### Finding the share of Cl replaced by Br at which NaCl (rock salt) reaches a target effective electron mass

In this protocol the share of Cl replaced by Br is varied until the effective electron mass of NaCl (rock salt), calculated with PBEsol in Quantum ESPRESSO, matches 0.320 mₑ within 0.004 mₑ. The setup permits computations at 0, 25, 50, 75 and 100 %, and no further settings are included in the series.

We begin at 100 %, where the calculation yields 0.309 mₑ. With the first run placed at the outermost setting and its result below the target, every remaining candidate lies on one side. The next step is 75 %, and it gives 0.327 mₑ. The target of 0.320 mₑ is bracketed by the results for 75 % and 100 %, two neighbouring settings, but both remain outside the tolerance. Of the two, 75 % comes closest with 0.327 mₑ. Linear interpolation suggests that the target would be met at about 85 %.